Which shear strain between [001] and [100] gives Ba2CaTi3O9 (Cmmm) the required band gap

We search for the shear strain between [001] and [100] that brings the band gap of Ba2CaTi3O9 (Cmmm) to 2.12 eV within 0.01 eV, using r2SCAN in the unnamed plane-wave code. We can run calculations only at 0, +1.2, +2.4 and +3.6 %.

A first calculation at +2.4 % returns 2.15 eV.

That is too high, and one run does not show which way to go, so the second run uses +3.6 %. It gives 2.12 eV. This is close enough to 2.12 eV to meet the tolerance, so no further runs follow.